### Which biaxial strain in the (001) plane gives In7As3P3N (Imm2) the wanted density

At which biaxial strain in the (001) plane does the density of In7As3P3N (Imm2) come to 5.38 g/cm³, within 0.01 g/cm³? This was answered with SevenNet-l3i5+D3(BJ) calculations in SevenNet. Runs were possible only at -0.75, 0, +0.75 and +1.5 %.

A first calculation at 0 % returned 5.40 g/cm³. The value so far was too high. Since stretching a crystal usually lowers its density, the next run used +1.5 %, which gave 5.35 g/cm³.

A linear estimate from the last two runs put the target near +0.60 %. The run at +0.75 %, the closest setting available, gave 5.38 g/cm³. This was within the tolerance, and the search for 5.38 g/cm³ ended after three runs.